**Screening crystals that contain cobalt by formation energy**

To find which of 16 crystals that contain cobalt reaches a formation energy of −0.923 eV/atom (within 0.040 eV/atom), I ran LDA in SIESTA on one candidate after another.

From earlier calculations I already had the mean nearest-neighbour distance of each candidate:

```
candidate     structure  mean nearest-neighbour distance (Å)
Co2Ni2PtSi10        R3m                                 2.29
CoGe2              Cmce                                 2.43
CoNi2Cu3Sn2          Pm                                 2.53
InCoAgPd3          P3m1                                 2.62
TiAlCoCu           Pmm2                                 2.38
Hf3Co2RuB3         Amm2                                 2.30
Co2Pd2Si3Ge          Pm                                 2.30
Co2CuS4          spinel                                 2.21
Co3O4             Fd-3m                                 1.88
CoNi3Si8         P4/mmm                                 2.29
ScCo6Ge6         P6/mmm                                 2.42
CoNi3Si3Ge           Pm                                 2.26
Fe2CoPd          P4/mmm                                 2.53
CdCoIrSi           P4mm                                 2.47
CdCoO2            P-4m2                                 1.98
Co2RhRu            P3m1                                 2.45
```

Earlier results for crystals that contain cobalt suggest that the formation energy is mostly higher when the mean nearest-neighbour distance is larger. That guided my choice.

The first run, on CoNi2Cu3Sn2, gives −0.004 eV/atom. Since the value is too high, the next choice is CdCoO2, whose mean nearest-neighbour distance is smaller at 1.98 Å. The result is −0.940 eV/atom. So this crystal is the answer, after two runs.